**A target effective electron mass among crystals of space group P2_1/c**

Among 10 crystals of space group P2_1/c, we seek one with an effective electron mass of 0.46 mₑ, allowing a deviation of 0.04 mₑ. Each candidate is calculated separately with PBE, using CP2K 2026.2. Structural relaxation was done in a separate, earlier step with PBEsol, and the values here were computed on the resulting structures. Values of the band gap for all candidates, taken from earlier calculations, appear in the following table.

```
candidate	band gap (eV)
CaSc2ZrO6	3.276
La2YScO6	4.505
TaNO	1.972
BaPTe3	0.976
YScGa2O6	2.333
BaPSe3	2.079
BaPS3	3.107
SrMgO4	2.753
CsInS3	2.054
BaSc2ZrO6	3.259
```

Since earlier results for crystals of space group P2_1/c show that those with a larger band gap mostly also have a larger effective electron mass, the band gap served as a guide in choosing the next candidate. The search begins with SrMgO4, and the calculation gives 1.19 mₑ. To bring the value down, the search turns to BaPTe3, which has a smaller band gap of 0.976 eV. Its result is 0.47 mₑ. This crystal is therefore the one the search was looking for, found after two runs.